The density of BaSr2Ti3O9 (P4/mmm) as a function of biaxial strain in the (100) plane

The question here is which biaxial strain in the (100) plane gives BaSr2Ti3O9 (P4/mmm) a density of 5.26 g/cm³, within 0.01 g/cm³, and we settled it with MACE-MPA-0 calculations in MACE 0.3.16. The available runs are restricted to 0, +1, +2 and +3 %, and intermediate settings were not computed.

A first calculation at 0 % yields 5.30 g/cm³. So far the result is too high. Because stretching a crystal usually lowers its density, the search continued with +2 % and obtained 5.16 g/cm³. A linear estimate from the last two runs points to about +0.6 %. We used +1 %, as near to this as possible, and found 5.23 g/cm³. None of the available settings gives a result within the tolerance of the target. The target, 5.26 g/cm³, sits between the results at the adjacent settings 0 % and +1 %. The closer one is +1 %, at 5.23 g/cm³, and linear interpolation places the target at roughly +0.6 %.